# Finding the pressure that gives NbAlO4 (P2_1/c) a chosen lattice parameter b

The aim here is to find the pressure that gives NbAlO4 (P2_1/c) a lattice parameter b of 4.8313 Å within 0.0030 Å. All calculations were done with PBEsol in SIESTA. Only 0, 3, 6 and 9 GPa can be used as settings.

The first run, at 0 GPa, gives 4.8725 Å.

At this point the result was too high. It is known that pressure usually shortens the lattice parameters, so the next run used 6 GPa and gave 4.8330 Å. This is within the tolerance of the target, so I stopped the search here.